The aim is the pressure that brings the linear thermal expansion coefficient at 300 K of ZrC (rock salt) to 4.13 ×10⁻⁶/K within 0.08 ×10⁻⁶/K. The calculations use PBEsol in VASP. Calculations are available only at 0, 4, 8, 12 and 16 GPa.

The calculation at 0 GPa, the starting point, gives 5.40 ×10⁻⁶/K. At the extreme setting the first result was too high, which leaves settings on one side only. The next run, at 8 GPa, gave 4.51 ×10⁻⁶/K. A straight line through the two most recent points meets the target near 11.4 GPa. The run at 12 GPa, the nearest possible setting, yields 4.17 ×10⁻⁶/K. This result lies within the tolerance, which ends the search after three runs.

The table below lists every run described above, in chronological order.

```
pressure (GPa)  linear thermal expansion at 300 K (×10⁻⁶/K)
0                                                      5.40
8                                                      4.51
12                                                     4.17
```